**Screening crystals of four elements for a wanted longitudinal speed of sound**

The question for this entry: which of 12 crystals of four elements has a longitudinal speed of sound of 5.628 km/s, within 0.200 km/s? We calculate the longitudinal speed of sound with PET-OMat-S in UPET, one candidate at a time.

Below is the mean atomic mass of each candidate, known before the search starts.

\begin{tabular}{lrr}
\hline
candidate & structure & mean atomic mass (u) \\
\hline
K2RuMoO6 & P4/mmm & 37.12 \\
Ta5MoC3N3 & Imm2 & 89.90 \\
Al3Ga3As2P4 & Pmm2 & 46.99 \\
Cs2ZrPCl & P-6m2 & 84.69 \\
VWSi2Ge2 & Amm2 & 72.70 \\
Hf2TiCrN4 & P-3m1 & 64.11 \\
AlIn2BP4 & Cm & 48.92 \\
Fe2CoNiB4 & Pm & 34.07 \\
Fe5Co3NiPt & Amm2 & 70.98 \\
TaWMoP3 & Amm2 & 92.28 \\
GaInAg2Te4 & Ama2 & 113.84 \\
In3Cu2Au2Sn & Pmm2 & 123.03 \\
\hline
\end{tabular}

A useful guide for crystals of four elements: in earlier results, a higher mean atomic mass mostly came with a lower longitudinal speed of sound. We choose candidates with this in mind. First up is Al3Ga3As2P4, with a result of 6.079 km/s. The result is above the target. We move to a higher mean atomic mass and pick AlIn2BP4 (48.92 u), which gives 5.736 km/s. That is close enough to 5.628 km/s, and this crystal is the one we were after.